Finding the biaxial strain in the (0001) plane that gives CdCl2 (R-3m) the wanted volume per atom

For CdCl2 (R-3m), the volume per atom is to be brought to 25.566 Å³, within 0.070 Å³, by varying the biaxial strain in the (0001) plane. Calculations with PBE+D3(BJ) in VASP supply the values. Calculations are available only at 0, +1.5, +3 and +4.5 %.

Run one is made at 0 % and gives 25.011 Å³. It is established that stretching a crystal usually gives it more volume. With the value so far too low, the search continues at +1.5 %. The result is 25.370 Å³.

A straight line through the last two runs reaches the target at about +2.3 %. The nearest available setting is +3 %, which gives 25.715 Å³. The results for +1.5 % and +3 %, two neighbouring settings, enclose the target of 25.566 Å³, yet neither is within the tolerance. No setting is found. The best available is +3 %, with 25.715 Å³. Linear interpolation between the two suggests about +2.4 %.

For reference, the runs are tabulated below in the sequence in which they were carried out.

```json
[
  {"strain (%)": 0, "volume per atom (Å³)": 25.011},
  {"strain (%)": 1.5, "volume per atom (Å³)": 25.370},
  {"strain (%)": 3, "volume per atom (Å³)": 25.715}
]
```